Screening crystals of three elements by minimum direct gap

Here we search 10 crystals of three elements for a minimum direct gap of 1.79 eV, to within 0.05 eV. Each candidate is calculated in turn with PBEsol, using GPAW 26.7.0. The structures used here had been relaxed beforehand with a different method, rev-vdW-DF2. Here is the mean atomic mass of every candidate, which is known beforehand.

| candidate | mean atomic mass (u) |
|---|---|
| SnPbO2 (Pma2) | 89.48 |
| In2PBr (P-6m2) | 85.13 |
| WTeSe (P-6m2) | 130.14 |
| W3MoTe8 (P-6m2) | 139.02 |
| WTeS (P6_3mc) | 114.50 |
| WMoTe4 (Pmma) | 131.70 |
| WMoTe4 (C2/m) | 131.70 |
| Sn3SO6 (P2_1/m) | 48.42 |
| ZnSn3O4 (P4mm) | 60.69 |
| GeSnO2 (P4mm) | 55.83 |

The choice is guided by a trend seen earlier for crystals of three elements: those with a higher mean atomic mass tend to have a smaller minimum direct gap. Candidate one is ZnSn3O4, and it gives 1.61 eV. Since the value falls short, we turn to Sn3SO6, with a lower mean atomic mass of 48.42 u. The result is 2.29 eV. A straight line through the last two results puts the target at a mean atomic mass of about 57.44 u. Of the crystals left, GeSnO2 comes nearest, at 55.83 u, and gives 1.84 eV. This crystal fits the target, and the search ends here.